In this section, 11 crystals that contain zinc were searched for one with a bulk modulus of 85 GPa to within 3 GPa. The runs were made one after another with SevenNet-l3i5 in SevenNet.

Values of the volume per atom, known for each candidate from earlier work, are given in the table below.

| candidate | volume per atom (Å³) |
|---|---|
| HfZnO3 (R3c) | 11.89 |
| Zn2WGeO6 (R3) | 12.50 |
| Zn2Hg3Se2S3 (R3m) | 25.67 |
| Lu4Zn2CuIr (R-3m) | 20.16 |
| Mg2ZnCd3O6 (Cm) | 14.51 |
| Zn5CoO6 (P3m1) | 12.41 |
| Y2ZnPt (P4/mmm) | 22.40 |
| MgZnGa4O8 (F-43m) | 10.80 |
| HfZnIn2O6 (P-6m2) | 13.19 |
| MgZn5O6 (Cm) | 12.38 |
| Zn4SeS3 (P3m1) | 21.12 |

Earlier results for crystals that contain zinc had shown that those with a larger volume per atom mostly had a lower bulk modulus, and this guided the choice.

The first candidate was Mg2ZnCd3O6, whose bulk modulus came out at 104 GPa. The result exceeded the target, and a candidate with a larger volume per atom was chosen, Lu4Zn2CuIr at 20.16 Å³. This gave 84 GPa. This crystal matched the target, and the search was complete after two runs.